Target: a lattice parameter c of 17.9705 Å for Li5BrCl4 (Immm), within 0.0800 Å. To get there, the pressure is changed and each run is calculated in VASP 6.6.1 with PBEsol. Calculations are limited to 0, 2.5, 5, 7.5 and 10 GPa.

Beginning with 0 GPa, the value comes out at 18.1608 Å. So far the value is too high. Known from physics: pressure usually shortens the lattice parameters. Next run uses 2.5 GPa and gives 17.7712 Å. No setting meets the tolerance. The target of 17.9705 Å lies between the results of 0 GPa and 2.5 GPa, which are neighbours, but neither is close enough. Closest is 0 GPa, at 18.1608 Å. A straight line between the two results reaches the target at about 1.2 GPa.